# Finding a wanted band gap within crystals that contain bismuth

Which of 10 crystals that contain bismuth has a band gap of 1.32 eV, within 0.05 eV? To answer this, PBE+D3(BJ) calculations in VASP were run for one candidate at a time.

The formation energy of each candidate was known from earlier calculations and is listed below.

\begin{tabular}{lr}
\hline
candidate & formation energy (eV/atom) \\
\hline
NbBiCl (P3m1) & -0.472 \\
Nb2PbBi2O9 (I4/mmm) & -2.035 \\
BiF3 (P6\_3/mmc) & -2.446 \\
BiSbTeSe2 (R-3m) & -0.253 \\
Bi2SbTe3 (P3m1) & -0.172 \\
MnBi2Te4 (R-3m) & -0.206 \\
BiSbTe4 (P-6m2) & 0.044 \\
LiBiBr4 (R-3m) & -0.933 \\
BiSbTeSe2 (C2/m) & -0.254 \\
Be2BiBr (P3m1) & 0.259 \\
\hline
\end{tabular}

Among crystals that contain bismuth, a higher formation energy had mostly gone with a smaller band gap in earlier results. The search used this as a guide, within crystals that contain bismuth only. For MnBi2Te4, the first candidate, the result was 0.30 eV. Too low. A lower formation energy was sought, and NbBiCl, at −0.472 eV/atom, gave 0.00 eV. The result for NbBiCl moved away from the target, against the rule of thumb, so the formation energy was not all that counted. The search continued. Since the value fell short of the target, Nb2PbBi2O9 was chosen for its lower formation energy of −2.035 eV/atom. Its result was 1.34 eV. This was the crystal sought, and the search for 1.32 eV ended after three runs.